Selecting a crystal by its band gap from among crystals that contain titanium

Among 10 crystals that contain titanium, one is sought with a band gap of 1.5 eV, within 0.1 eV. Since each band gap must be calculated with PBE in Quantum ESPRESSO 7.5, the candidates are taken one by one.

Values of the formation energy from earlier calculations are available for all candidates and are listed below.

| candidate | structure | formation energy (eV/atom) |
|---|---|---|
| HfTiO4 | Pc | -3.2660 |
| ZrTiPb2O6 | Fm-3m | -2.3365 |
| TiIrRu2O8 | P2/m | -1.4281 |
| Ti3VSi3Ge | Pm | -0.6076 |
| Zr3Ti4MoSi8 | Pmm2 | -0.4563 |
| TiCu2WO6 | R3 | -1.7587 |
| Ti2NiIrSi2 | P2_1/m | -0.8973 |
| TiWN2 | P-6m2 | -1.0194 |
| HfTiSi2O8 | Immm | -2.8192 |
| Sr3HfTi2O9 | P4/mmm | -3.1957 |

Since earlier results for crystals that contain titanium show that a higher formation energy mostly comes with a smaller band gap, the candidates are chosen with this in mind. We begin with Ti3VSi3Ge, which gives 0.0 eV. Since the value lies below the target, TiCu2WO6 follows, with its lower formation energy of -1.7587 eV/atom. It yields 0.5 eV. The result falls short of the target. The next candidate therefore has a lower formation energy: HfTiSi2O8 (-2.8192 eV/atom), which gives 1.4 eV. With this value the target of 1.5 eV is met within the tolerance, and this crystal is taken as the one sought.